To find the strain along [010] under uniaxial stress at which Si3C2 (Cm) had a transverse strain of -0.177 %, within 0.020 %, a series of PBE calculations was run in VASP. Runs could be performed only at -1.6, -0.8, +0.8 and +1.6 %.

A first run was made at +0.8 % and gave -0.094 %. At this stage the result was too high. It is known that a crystal that is stretched in one direction usually shrinks across it, so the search moved to +1.6 %. There the value was -0.190 %. The result lay within the tolerance of the target, so the search for -0.177 % was complete after two runs.